The search determines the biaxial strain in the (0001) plane at which the band gap of LaMg2Te3F (P-6m2) reaches 1.286 eV to within 0.005 eV, using PBEsol calculations in VASP. Values exist only at 0, +0.8, +1.6 and +2.4 %, with no intermediate settings.

A first calculation at 0 % yields 1.394 eV. With the first run at the end of the range already too high, the remaining candidates lie on one side. Of these, +1.6 % comes next and gives 1.325 eV. A linear estimate places the target at about +2.50 %. The run at the nearest setting, +2.4 %, yields 1.286 eV. This meets the target within the tolerance and concludes the search.

A complete list of the runs, in the order made, follows.

| strain (%) | band gap (eV) |
|---|---|
| 0 | 1.394 |
| 1.6 | 1.325 |
| 2.4 | 1.286 |